## Finding the pressure at which MnGaNi2 (I4/mmm) reaches a target magnetocrystalline anisotropy energy

To find the pressure that gives MnGaNi2 (I4/mmm) a magnetocrystalline anisotropy energy of −0.138 meV/atom (within 0.002 meV/atom), I ran a series of PBEsol calculations in GPAW. Runs can be set up at 0, 5, 10 and 15 GPa, but not at any setting other than these.

I started at 0 GPa, which gives −0.114 meV/atom.

At an end of the range, the first value was too high. There is nothing further out to try, so the search steps inward to 10 GPa, where the value is −0.137 meV/atom. That is within tolerance of the target, so the search stops here.